Among 13 crystals that contain oxygen, I searched for one whose refractive index equals 1.69 to within 0.03, using PBE calculations in VASP, one candidate at a time.

Each candidate's minimum direct gap was already available from earlier calculations. I list them here.

```
candidate	structure	minimum direct gap (eV)
AlInO3	P6_3/mmc	2.454
La2AlBiO6	R-3	2.357
TiO2	fluorite	1.776
CsClO4	F-43m	5.280
LuAl2BiO6	R3	3.067
BSbO4	P6_422	2.076
GaInO3	R3c	1.518
SiCO4	I-4	7.145
NaTi2BiO6	C2/m	2.881
ScAlO3	R-3c	3.943
Mg2SiSnO6	R3	3.471
HfSnO4	P-4m2	1.886
BaNa2MgP2O8	P-3	5.303
```

In earlier results for crystals that contain oxygen, the ones whose minimum direct gap is larger mostly have a refractive index that is lower. This trend, which I apply only within crystals that contain oxygen, guided the choice.

Starting with SiCO4, I obtain 1.64. Since the result falls short of the target, the next candidate has a smaller minimum direct gap. I took BaNa2MgP2O8 (5.303 eV) and obtained 1.67. That is within the tolerance of the target, and I stopped the search at this crystal.